**Finding the strain along [0001] under uniaxial stress that gives NaLiNb2O6 (R3) a chosen density**

The question here is at which strain along [0001] under uniaxial stress the density of NaLiNb2O6 (R3) reaches 4.425 g/cm³, within 0.007 g/cm³. We answer it with calculations using PBE in VASP. Results can be looked up for the settings -3, -1.5, 0, +1.5 and +3 %, but not for any intermediate setting.

We start at 0 %, which gives 4.402 g/cm³. At this point the result is too low. It is known that stretching a crystal usually lowers its density. The search therefore continues with -3 %, and the value becomes 4.474 g/cm³. A straight line through the last two runs reaches the target at about -1.0 %. The nearest setting available is -1.5 %, which gives 4.439 g/cm³. Neither -1.5 % nor 0 %, which are adjacent settings, gives a result within the tolerance, although 4.425 g/cm³ falls between their results. Of the two, -1.5 % is closer, with 4.439 g/cm³. A linear estimate places the crossing at about -0.9 %.